The transverse speed of sound of BP (zinc blende) and the share of B replaced by Al needed to hit the target

My goal was a transverse speed of sound of 4.46 km/s for BP (zinc blende), within 0.10 km/s, by adjusting the share of B replaced by Al. I did the calculations in GPAW at the revPBE+D3 level. Runs are possible only at 0, 25, 50, 75 and 100 %.

I began with 75 %, which gave 4.94 km/s. Since the value was too high and one run says nothing about the direction, I checked 50 % too and found 5.48 km/s. A linear estimate from the two latest runs gives about 97 %. The nearest available setting is 100 %, and there the result was 4.47 km/s. Close enough to the target, so I stopped here.